Screening crystals of space group Pmmm for a target maximum atomic orbital moment

Goal: find one of 10 crystals of space group Pmmm with a maximum atomic orbital moment of 0.071 μB, within 0.003 μB. Candidates are calculated one by one with PBEsol+SOC in VASP 6.6.1. The structures used here come from an earlier relaxation with PBEsol. The following table gives the known maximum atomic spin moment of the candidates. All values are from earlier calculations.

\begin{tabular}{lr}
\hline
candidate & max. spin moment of an atom (μB) \\
\hline
MnZnNiRh & 3.393 \\
AlFeNiIr & 2.681 \\
MnGaNiRh & 3.489 \\
FeCoPdPt & 2.970 \\
FeCoNiPt & 2.827 \\
MnAlNiIr & 3.390 \\
CoCuPdPt & 1.934 \\
AlCoNiIr & 1.028 \\
MnAlNiRh & 3.474 \\
Co3Ni2IrRu2 & 1.537 \\
\hline
\end{tabular}

Earlier results for crystals of space group Pmmm show that those with a larger maximum atomic spin moment mostly have a smaller maximum atomic orbital moment. This guides the choice. The first candidate is Co3Ni2IrRu2. Its maximum atomic orbital moment comes out as 0.066 μB. This falls short. The next candidate, AlCoNiIr, has a smaller maximum atomic spin moment of 1.028 μB. Its result is 0.072 μB. This is the crystal the search looked for.